What we set out to find was the strain along [100] under uniaxial stress that brought the mean nearest-neighbour distance of Ta2NbVO10 (Pm) to 1.822 Å within 0.001 Å, using r2SCAN calculations in VASP 6.6.1. Only the settings 0, +1, +2 and +3 % are admissible for the calculations.

To begin with we ran at 0 %, and the result was 1.834 Å.

That first run, at the outermost setting, gave a value that was too high. Nothing lay past it, so we went the other way to +1 %, and the result was 1.829 Å.

We drew a straight line through the last two points, which hit the target near +2.4 %. We ran at +2 %, the closest setting we had, and got 1.825 Å.

Going by a straight line through the two latest results, the target sat at roughly +2.7 %. The closest setting on offer was +3 %, which came out at 1.822 Å.

That fell inside the tolerance, and we were done after four runs.

All of the runs from above are collected in the table below, first to last.

```
strain (%)  mean nearest-neighbour distance (Å)
0                                         1.834
1                                         1.829
2                                         1.825
3                                         1.822
```